### A step-by-step search among crystals of four elements for a target bulk modulus

We have 11 crystals of four elements. We want one with a bulk modulus of 65 GPa, give or take 6 GPa. Each candidate is calculated separately with SevenNet-l3i5+D3(BJ) in SevenNet 0.13.0.

For each candidate, the formation energy has been calculated before. These values are collected below.

| candidate | structure | formation energy (eV/atom) |
|---|---|---|
| K4TaSbO6 | P3 | -1.966 |
| Cs2GeI3Cl3 | R3m | -1.349 |
| W3MoSe2S6 | Cm | -0.883 |
| YAl2InO6 | Imm2 | -2.841 |
| Mg2CdHg2S5 | I-4m2 | -0.810 |
| ScTa2AlO8 | P2 | -3.083 |
| LaY2AlO6 | R3 | -3.401 |
| TaNbP2O10 | P4mm | -2.507 |
| GeSnBi2O7 | Imma | -1.561 |
| MgZn2Cd3Te6 | P3m1 | -0.429 |
| Na2La2Si3O10 | I4/mmm | -2.816 |

We can use earlier results for crystals of four elements. In these, a higher formation energy usually comes with a lower bulk modulus. So the formation energy helps us choose.

The first candidate is ScTa2AlO8. Its bulk modulus comes out as 196 GPa. This result is too high. So we pick a crystal with a higher formation energy. We choose W3MoSe2S6, whose formation energy is -0.883 eV/atom. It gives 62 GPa. That is a match. The crystal meets the target of 65 GPa, and the search ends after two runs.